### SrCaSn2O6 (Fm-3m): adjusting the pressure to obtain a set mean nearest-neighbour distance

Using r2SCAN in VASP 6.6.1, we searched for the pressure at which the mean nearest-neighbour distance of SrCaSn2O6 (Fm-3m) came to 2.1705 Å, within 0.0010 Å. Because runs were possible at 0, 2.5, 5 and 7.5 GPa only, the search was restricted to this set of settings.

The search began at 0 GPa, with a result of 2.1904 Å.

At this point the value was too high. From physics, pressure usually brings the atoms closer together. Following this, 5 GPa was run next and gave 2.1702 Å.

This met the target of 2.1705 Å within the tolerance, so the search was complete.

By interpolating between the runs, I estimated that exactly 2.1705 Å would be reached at about 4.93 GPa.